# The volume per atom at which PbTe (rock salt) reaches a chosen pressure

For PbTe (rock salt), the aim was to find the volume per atom at which the pressure reaches 6.2 GPa, to within 0.2 GPa. The calculations were made with BLYP in VASP. Only the settings 33.055, 33.73, 34.404 and 35.753 Å³ can be run, and no values in between.

I began at 35.753 Å³, which gave 2.6 GPa. With the result too low, I relied on the fact that a smaller volume means a higher pressure. That points towards 33.73 Å³, which gave 5.5 GPa. A linear estimate from the last two runs places the target at about 33.24 Å³. I ran the nearest available setting, 33.055 Å³, and obtained 6.6 GPa. No setting meets the requirement. The target of 6.2 GPa lies between the results for 33.055 Å³ and 33.73 Å³, which are neighbouring settings, but neither result is within the tolerance. The closer of the two is 33.055 Å³, with 6.6 GPa. A straight line between the two results reaches 6.2 GPa at about 33.30 Å³.

All runs referred to so far appear in the table below, in the sequence in which they were performed.

```
volume per atom (Å³)  pressure (GPa)
35.753                           2.6
33.73                            5.5
33.055                           6.6
```